**Locating a given refractive index among crystals of four elements**

Calculations with PBE in VASP are used to find, among 15 crystals of four elements, one whose refractive index equals 1.792 within 0.050. One candidate is calculated at a time. Each candidate's band gap has already been calculated. The values are given in the table below.

\begin{tabular}{lrr}
\hline
candidate & structure & band gap (eV) \\
\hline
CsCaBrCl2 & P4/mmm & 4.92 \\
SrLi3ScTe4 & P-43m & 1.99 \\
Ba2HfTiO6 & Amm2 & 2.87 \\
Mg2ZnCdS4 & P4mm & 0.63 \\
TaSn2BiO6 & R-3 & 1.97 \\
BaSrCl2F2 & Imma & 5.68 \\
LiNb2HO6 & R3 & 3.05 \\
Sc2AlGaN4 & Cm & 1.02 \\
ZrSiN2O & P2\_1 & 3.14 \\
KAgSnF6 & F-43m & 1.67 \\
LiLaSO & P4/nmm & 3.17 \\
CsRbICl & R3m & 3.80 \\
ScAl2InN4 & P3m1 & 1.60 \\
RbKCd2F6 & Fm-3m & 3.10 \\
LiAgSO4 & P6\_3 & 2.72 \\
\hline
\end{tabular}

Earlier results for crystals of four elements show that those with a larger band gap mostly have a lower refractive index. This guides the choice of the next candidate.

RbKCd2F6 is taken first. Its refractive index comes out as 1.529. Too low, so the search moves to a smaller band gap. SrLi3ScTe4, with 1.99 eV, gives 2.327. A linear estimate from the last two results places the target near a band gap of 2.73 eV. The closest remaining candidate is LiAgSO4, at 2.72 eV, which yields 1.678. The search ended without a match. Taken together, the results so far and the search rule place the wanted crystal at a band gap between 1.99 eV and 2.72 eV, but none of the untried candidates falls in that range. The closest result was that of LiAgSO4, at 1.678.